**Screening films that contain boron for a chosen ionisation energy**

Calculations with HSE06@PBE in GPAW were run on 10 films that contain boron, one at a time, to find one whose ionisation energy reached 7.50 eV within 0.09 eV. The crystal structures had been relaxed with PBEsol before these calculations.

Earlier calculations had given the band gap for every candidate. These values are listed below.

| candidate | crystal structure | film | band gap (eV) |
|---|---|---|---|
| B4PN3(010) | Cm | 4.1 Å | 2.8 |
| AlB3N4(11-20) | P3m1 | 6.7 Å | 3.5 |
| B10As2P3N5(11-20) | – | 7 Å, As at the surface | 1.1 |
| BN(110) | – | 8 Å, B at the surface | 3.9 |
| LiBeBO3(010) | P-1 | 7.9 Å | 6.2 |
| Ca3BN3(110) | P4/mmm | 5.0 Å | 1.8 |
| InBAsP(100) | Pmn2_1 | 5.5 Å | 0.9 |
| Al2BP3(100) | I-4m2 | 7.2 Å | 1.0 |
| AlB3PN3(010) | Cm | 4.2 Å | 1.5 |
| GaBN2(11-20) | R3m | 8.6 Å | 3.4 |

For films that contain boron, earlier results showed band gap and ionisation energy rising together: where the band gap was larger, the ionisation energy was mostly higher as well. The candidates were chosen accordingly. First candidate: AlB3PN3(010). Its ionisation energy came out as 5.87 eV. Result too low. Moved to a larger band gap with BN(110) (3.9 eV): 7.50 eV. That matched the target of 7.50 eV within the tolerance, and the search among crystals stopped here.